The aim is to find the biaxial strain in the (001) plane that brings the volume per atom of SiGe5Sn2 (I-42m) to 25.74 Å³ within 0.06 Å³, using PBEsol calculations performed in GPAW. The available runs are restricted to the settings -2, -1, 0, +1 and +2 %.

A first calculation at +1 % gives 25.49 Å³. As the current value is too low and stretching a crystal usually gives it more volume, the search moves to +2 %. The result there is 25.77 Å³.

The result agrees with the target of 25.74 Å³ within the tolerance, so no further run is needed. From interpolation between the runs, exactly 25.74 Å³ corresponds to a setting of about +1.89 %.